# A survey of crystals of space group P3m1 for a chosen maximum zone-centre phonon frequency without LO shift

To find which of 9 crystals of space group P3m1 reaches a maximum zone-centre phonon frequency without LO shift of 179 cm⁻¹ within 10 cm⁻¹, the candidates are calculated one after another with UPET at the PET-OMat-S level. Earlier calculations provide the bulk modulus for every candidate, as summarised below.

| candidate | bulk modulus (GPa) |
|---|---|
| Co2Ni6Si3Ge | 201.7 |
| CdSnSb2 | 35.3 |
| CoRhBiAs | 121.9 |
| In2SbP | 43.8 |
| Co3Ni2Ru | 195.1 |
| AlBAsN | 137.1 |
| Ta2CrMoP4 | 194.4 |
| AlCoCu | 132.3 |
| TiCrWN3 | 273.9 |

Since earlier results for crystals of space group P3m1 show that those with a higher bulk modulus mostly have a higher maximum zone-centre phonon frequency without LO shift, the bulk modulus of each candidate offered a guide to where its maximum zone-centre phonon frequency without LO shift would lie. The first calculation, for AlCoCu, returns 317 cm⁻¹. Too high a result leads next to In2SbP, whose bulk modulus of 43.8 GPa is lower, and the calculation gives 275 cm⁻¹. Because the last value is too high, CdSnSb2 is chosen next for its lower bulk modulus of 35.3 GPa, yielding 173 cm⁻¹. This value matches the target of 179 cm⁻¹ within the tolerance, so this crystal is the one sought.